## A wanted formation energy among crystals that contain potassium

The question is which of 10 crystals that contain potassium comes within 0.0800 eV/atom of a formation energy of -2.5935 eV/atom. Calculations with PBEsol in VASP 6.6.1 check one candidate at a time. Earlier calculations supply the volumes per atom listed here for all candidates.

```
candidate,volume per atom (Å³)
CsKSn2I6 (P4/mmm),46.49
KClO3 (Pnma),17.26
CsKPtC2 (P2/m),26.17
KScPb2S6 (Amm2),29.77
KLiZnTe2 (I-4m2),27.67
KLaSn2O6 (I-42m),13.24
KLaZrSnO6 (P-42c),13.46
KBe2BO3F2 (R-3c),11.85
KBiO3 (cubic perovskite),15.01
K3Na2Cl5 (Immm),27.08
```

The choice follows a trend seen in earlier results for crystals that contain potassium. Those with a larger volume per atom mostly have a higher formation energy.

The first calculation treats KBiO3 and yields -1.1708 eV/atom.

That is too high, so the next candidate has a smaller volume per atom: KLaSn2O6, at 13.24 Å³. It gives -2.2115 eV/atom.

The result exceeds the target. We move to a smaller volume per atom and pick KBe2BO3F2 (11.85 Å³), which gives -2.8832 eV/atom.

No candidate is left to try in the range that matters. The rule guiding the search, together with the results so far, puts the volume per atom of the wanted crystal between 11.85 Å³ and 13.24 Å³. The closest value so far is -2.8832 eV/atom, for KBe2BO3F2. The search ends here.